**A search of crystals that contain zirconium for a prescribed formation energy**

The question considered here is which of 11 crystals that contain zirconium has a formation energy of -3.0201 eV/atom, within 0.1000 eV/atom. The formation energy is calculated for one candidate at a time with PBE in the unnamed plane-wave code.

The table below gives, for each candidate, the volume per atom obtained in earlier calculations.

```json
[
  {"candidate": "Ba2ZrNbO6", "structure": "P4/mmm", "volume per atom (Å³)": 14.6},
  {"candidate": "Zr3SiO8", "structure": "Pmm2", "volume per atom (Å³)": 11.3},
  {"candidate": "KLaZrSnO6", "structure": "I4/mmm", "volume per atom (Å³)": 14.1},
  {"candidate": "ZrV2", "structure": "cubic Laves", "volume per atom (Å³)": 16.6},
  {"candidate": "Zr2HfTiO8", "structure": "Pmm2", "volume per atom (Å³)": 11.2},
  {"candidate": "CaZr2SnSe6", "structure": "P4/mmm", "volume per atom (Å³)": 28.4},
  {"candidate": "Zr3GeO8", "structure": "P2/m", "volume per atom (Å³)": 12.3},
  {"candidate": "Zr5Mn5Si6", "structure": "P31m", "volume per atom (Å³)": 15.8},
  {"candidate": "NaZr2BiO6", "structure": "Amm2", "volume per atom (Å³)": 14.7},
  {"candidate": "Ca2ZrSnO6", "structure": "I4/m", "volume per atom (Å³)": 13.2},
  {"candidate": "Zr2HfO6", "structure": "Immm", "volume per atom (Å³)": 11.1}
]
```

The selection is guided by a trend found earlier for crystals that contain zirconium: those with a larger volume per atom tend to have a higher formation energy.

ZrV2 is calculated first and gives 0.0418 eV/atom. A smaller volume per atom is called for, as the last value was too high. For Zr2HfO6, with a volume per atom of 11.1 Å³, the calculation gives -3.3569 eV/atom. According to a linear estimate, a volume per atom of approximately 11.6 Å³ should meet the target. The nearest of the remaining crystals is Zr3SiO8, whose volume per atom is 11.3 Å³, and the calculation gives -2.9983 eV/atom. This value agrees with the target of -3.0201 eV/atom within the tolerance, so this crystal is the one sought.